The in-plane stress of VAu4 (I4/m) depends on the biaxial strain in the (110) plane. The aim is a value of -1.8 GPa, within 0.3 GPa. The runs use PBE in VASP. Calculations are available only at -2.4, -1.2, +1.2 and +2.4 %.

Run 1 is at +1.2 % and gives 1.8 GPa. A result that is too high calls for a change of setting. The change is chosen because more stretching needs more tensile stress. -2.4 % is taken next. It yields -3.5 GPa. A linear estimate from the last two runs puts the target near -1.2 %. The closest setting that can be used is -1.2 %. The run there gives -1.9 GPa. The target of -1.8 GPa is reached within the tolerance. The search ends after three runs.